**Volume per atom of ZrW2Mo (P2/m) as a function of pressure**

For ZrW2Mo (P2/m), the volume per atom should be 16.5 Å³, within 0.1 Å³. Which pressure gives this? PBE calculations in VASP are used to find out. The available settings are 0, 5, 10 and 20 GPa, and no others.

The first run is at 0 GPa. It gives 17.2 Å³. So far the value is too high. Since pressure lowers the volume per atom, we move to 10 GPa. The result is 16.5 Å³. This is within the tolerance of the target value. We stop here after two runs.